### Biaxial strain in the (001) plane as a handle on the density of NiCu3 (C2/m)

What we want is the biaxial strain in the (001) plane at which NiCu3 (C2/m) has a density of 8.693 g/cm³, give or take 0.008 g/cm³. To find it, we run MACE-MPA-0 calculations in MACE. Before guessing, remember that the setting can only be 0, +0.75, +1.5 and +2.25 %, because those are the runs we are able to do.

We start at +0.75 % and get 8.794 g/cm³. Here is the reasoning. The value is too high, and stretching a crystal usually lowers its density. Following that, we pick +2.25 % and get 8.696 g/cm³. So we are within the tolerance of the target and can stop here.